For Al6NiCu2Ru3 (Cmmm), the strain along [010] under uniaxial stress is varied until the mean nearest-neighbour distance is 2.5097 Å within 0.0020 Å. Each run is a PET-MAD-S 1.6 calculation in UPET 0.3.1. Runs are possible only at -3.6, -2.4, -1.2 and 0 %.

A first calculation at 0 % yields 2.5405 Å.

Current result too high, and stretching a crystal usually moves its atoms apart, so the search moves to -2.4 %. Result: 2.5087 Å.

Target reached within the tolerance after two runs, so no further runs are needed.